**Dependence of the maximum zone-centre vibration frequency of BeS (zinc blende) on share of S replaced by Te**

For BeS (zinc blende), we seek the share of S replaced by Te at which the maximum zone-centre vibration frequency comes to 534.49 cm⁻¹ within 5.00 cm⁻¹, using PBEsol calculations in VASP. Calculations are available only at 0, 16.7, 66.7, 83.3 and 100 %, so the answer must be chosen from these settings.

A first calculation at 0 % yields 616.75 cm⁻¹. The value from the first run, made at a limiting setting, exceeds the target. The search therefore continues on the only side left, where 16.7 % gives 599.73 cm⁻¹.

The last two points, joined by a straight line, meet the target at roughly 81 %. The closest available setting is 83.3 %, with a result of 532.44 cm⁻¹. This meets the target of 534.49 cm⁻¹ within the tolerance, and no further runs are needed.